**Search over pressure for a chosen lattice parameter a in ZnSnO2 (Pm)**

This section records a search for the pressure that brings the lattice parameter a of ZnSnO2 (Pm) to 4.78 Å, with a tolerance of 0.01 Å. All runs use PET-OMat-S+D3(BJ) in UPET. Calculations are available only at the following settings: 0, 4, 8, 12 and 16 GPa.

The first setting tried is 8 GPa, and the value there is 4.62 Å. Because pressure usually shortens the lattice parameters, a value that is too low points the search towards 0 GPa, where the result is 4.78 Å. This value is acceptable, being within the tolerance, and the search concludes with two runs in all.